Looking among crystals of three elements for one with the wanted formation energy

The task is to pick out, from 10 crystals of three elements, a crystal whose formation energy is -0.4346 eV/atom within 0.0600 eV/atom. Each candidate is calculated in turn with LDA, using VASP 6.6.1. For reference, these are the mean nearest-neighbour distances of the candidates, known from earlier calculations:

```
candidate,mean nearest-neighbour distance (Å)
Mg3Ni3P4 (P-43m),2.3150
AlGa4Sb5 (R3m),2.6258
AuBiTe2 (P3m1),2.7781
NbAlN2 (P-3m1),2.0792
GaCuS2 (P4/mmm),2.4363
CdAuSb (P4/nmm),2.7949
Si3Ge3Sn2 (P3m1),2.4507
LiCo2Si (Heusler),2.3205
InWO4 (Cmmm),1.9713
Ti2CuPt (P4mm),2.5900
```

Among crystals of three elements, a larger mean nearest-neighbour distance has mostly gone with a higher formation energy in earlier results. That helped decide which candidate to try.

First came Si3Ge3Sn2. Its formation energy came out at 0.0974 eV/atom. Too high, so the search moved to a smaller mean nearest-neighbour distance. The next candidate, Mg3Ni3P4 with 2.3150 Å, gave -0.4918 eV/atom. That matches the target of -0.4346 eV/atom within the tolerance, so this is the crystal I was looking for. It took two runs to find it.